# Pressure required for a given lattice parameter c of Mg3Sb2 (P-3m1)

The question is which pressure brings the lattice parameter c of Mg3Sb2 (P-3m1) to 7.1147 Å, within 0.0080 Å. It is answered by PET-OMAD-S calculations carried out with UPET 0.3.1. Runs are available at 0, 1, 2 and 3 GPa and at no intermediate or further settings.

Starting at 0 GPa, the calculated value is 7.1749 Å. So far the result is too high. From physics, pressure usually shortens the lattice parameters. Accordingly, 2 GPa was run next, and it gave 7.0568 Å. From the last two runs, a linear estimate gives roughly 1.0 GPa. The next run is therefore at 1 GPa, the nearest possible setting, and gives 7.1136 Å. The result is within the tolerance, which ends the search. In total, three runs were needed.